At what biaxial strain in the (010) plane does the volume per atom of TiCl2F2 (Cmmm) reach 23.13 Å³, to within 0.04 Å³? We answer this with calculations using rev-vdW-DF2 in VASP. Runs are available at -1, -0.5, 0, +0.5 and +1 % only, so the answer must be sought among these settings.

At 0 % the calculation gives 22.74 Å³.

As the current value is too low and stretching a crystal usually gives it more volume, the search moves to +1 %. This gives 23.14 Å³.

This meets the target of 23.13 Å³ within the tolerance, and the search ends after two runs.

To hit 23.13 Å³ exactly, interpolation between the runs points to a setting of about +0.975 %.